## Target density of CaZn2Sb2 (P-3m1): search over the biaxial strain in the (0001) plane

At which biaxial strain in the (0001) plane does CaZn2Sb2 (P-3m1) reach a density of 5.515 g/cm³, within 0.006 g/cm³? This is answered with r2SCAN+D4 calculations in the unnamed code. Only the settings -1.5, -1, -0.5 and 0 % are available for calculation.

The search starts at 0 %, which gives 5.477 g/cm³. The last result was too low. The relevant physical fact is that stretching a crystal usually lowers its density. Accordingly, -1 % was chosen next. This run gave 5.554 g/cm³. A linear estimate gives about -0.49 %. The nearest setting that can be used is -0.5 %. It gives 5.514 g/cm³. This result matches the target of 5.515 g/cm³ within the tolerance. The search ends here, after three runs.